The aim is to find the biaxial strain in the (001) plane at which the volume per atom of AlAs (zinc blende) reaches 22.40 Å³, within 0.03 Å³. This is determined by calculations with PBE+D3(BJ) in VASP. No settings other than -2.25, -1.5, -0.75 and 0 % are accessible to calculation.

Starting at 0 %, the calculation gives 22.77 Å³. At this stage the result was too high. It is known that stretching a crystal usually gives it more volume. Accordingly, the search moved to -0.75 %, where the calculated value was 22.60 Å³.

A straight line through the last two runs reaches the target at about -1.63 %. The nearest available setting, -1.5 %, gives 22.42 Å³. This result lies within the tolerance, and the search ended.

The table below lists each run in the sequence in which it was performed.

```
strain (%)  volume per atom (Å³)
0                          22.77
-0.75                      22.60
-1.5                       22.42
```